Target: a Fermi velocity of 6.8 ×10⁵ m/s, within 0.1 ×10⁵ m/s. Candidates: 13 crystals that contain platinum. Each is calculated with rSCAN in GPAW 26.7.0, one at a time. All structures had first been relaxed using PBEsol.

Known values of the mean atomic mass for all candidates:

```
candidate              mean atomic mass (u)
NiPtSiGe (P4mm)                       88.62
CoNiPtRu (Pmmm)                      103.44
Fe2CoPt (Pmmm)                        91.43
NiPtSi (half-Heusler)                 93.95
CePt (R-3m)                          167.60
ScPt3 (Cu3Au type)                   157.55
CePt (Cmcm)                          167.60
Li3Pt (Fm-3m)                         53.98
FeNiPt2 (P4/mmm)                     126.17
FeAuPt2 (P4/mmm)                     160.74
NiPtIrRu (Pmmm)                      136.77
LiLu2Pt (Heusler)                    137.99
TiPtN2 (R-3m)                         67.74
```

Earlier results for crystals that contain platinum show that those with a higher mean atomic mass mostly have a lower Fermi velocity. This guides the choice.

We start with Fe2CoPt, which gives 3.4 ×10⁵ m/s. This is too low. A crystal with a lower mean atomic mass is next: Li3Pt, with 53.98 u. It gives 6.8 ×10⁵ m/s. This crystal matches the target. No further candidates are needed.